Out of 12 crystals that contain scandium, one with a density of 4.650 g/cm³ is wanted, within 0.100 g/cm³. The density of each candidate is calculated separately, with PBE in Quantum ESPRESSO.

The table below lists the mean atomic mass of each candidate, which is already known.

```
candidate          mean atomic mass (u)
ScGaN2 (Cm)                        35.7
Sc2AlGaN4 (Pmm2)                   30.3
Y2ScGaN4 (Cm)                      43.6
ScZr2Ru3P3 (Amm2)                  69.3
BaSc2HfO6 (R32)                    50.2
YSc4N5 (Immm)                      33.9
ScFeRh (Imma)                      67.9
Sc4In2BN7 (Imm2)                   37.0
Sc2Al2GaN5 (C2/m)                  28.4
ScTlS2 (P6_3/mmc)                  78.4
ScAsO4 (I-4)                       30.6
ScAlBi2O6 (R3)                     58.6
```

In earlier results for crystals that contain scandium, the mean atomic mass and the density mostly rise together, so that a higher mean atomic mass tends to mean a higher density. The candidates are picked with this in mind. First, BaSc2HfO6 is calculated, giving 6.169 g/cm³. The result is above the target. We therefore move to a crystal with a lower mean atomic mass, namely YSc4N5 (33.9 u), which gives 4.628 g/cm³. With this result, the search for a crystal near 4.650 g/cm³ is complete.